Which of 9 crystals of space group I-42m has a minimum direct gap of 1.411 eV, within 0.100 eV? We calculate the minimum direct gap for one candidate at a time, using r2SCAN+rVV10 in VASP. Before these calculations, each structure had been relaxed with PBEsol. The mean atomic mass of every candidate is known beforehand and is shown below.

```
candidate   mean atomic mass (u)
CsKY2Cd2N4                 63.07
K3NbO8                     28.18
AlIn3P4                    61.92
SrHf2PbO6                  74.78
SrTi2PbO6                  48.65
SrSn2PbO6                  62.82
AlIn3Sb4                  107.31
SrZr2PbO6                  57.33
AlIn3As4                   83.89
```

Earlier results for crystals of space group I-42m show that those with a higher mean atomic mass mostly have a smaller minimum direct gap. We use this to guide the choice.

Our first calculation is for AlIn3P4. The minimum direct gap is 1.711 eV. We are above the target, so the next crystal should have a higher mean atomic mass. CsKY2Cd2N4 fits, with 63.07 u, and gives 1.387 eV. That value is near enough to the target, and we stop here with this crystal.